**Searching crystals that contain selenium for a wanted bulk modulus**

I looked for a bulk modulus of 63 GPa, within 2 GPa, among 8 crystals that contain selenium. Each candidate was calculated in turn, using PBEsol in the unnamed plane-wave code.

From earlier calculations, the candidates have the following formation energies.

| candidate | formation energy (eV/atom) |
|---|---|
| Lu4SeS3 (Pm-3m) | -1.86 |
| Zn6Se5S (P31m) | -0.69 |
| Lu4Se3S (Pm-3m) | -1.69 |
| MgZnSe2 (R3m) | -0.93 |
| LiSbSe2 (I4_1/amd) | -0.65 |
| LiInSe2 (I4_1/amd) | -0.78 |
| BaTiSe3 (cubic perovskite) | -1.46 |
| Ba2ZrTiSe6 (Fm-3m) | -1.53 |

Earlier results help here. For crystals that contain selenium, those with a higher formation energy mostly show a lower bulk modulus. So the formation energy guides the search.

The first run was for Lu4Se3S. It gave a bulk modulus of 98 GPa. The value was too high, so the next candidate needed a higher formation energy. MgZnSe2 has -0.93 eV/atom. Its result was 55 GPa. That is too low, so I picked a crystal with a lower formation energy: BaTiSe3 (cubic perovskite), at -1.46 eV/atom. It gave 67 GPa. The search came up empty after three runs. For a target of 63 GPa, the results and the search rule say the formation energy should lie between -1.46 eV/atom and -0.93 eV/atom. No untried candidate does. BaTiSe3 (cubic perovskite) was the closest, at 67 GPa.